The question is this. At which share of P replaced by As does the lattice parameter c of P3N5 (Imm2) reach 4.5308 Å, within 0.0060 Å? We answer it with calculations using PBEsol in VASP. The available settings are limited to 0, 33.3, 66.7 and 100 %. Other settings cannot be computed.

A first calculation at 66.7 % gives 4.5468 Å.

We are above the target so far. To learn which way to go, we calculate at 33.3 % as well, which gives 4.5323 Å.

The result lies within the tolerance, so no further runs are needed.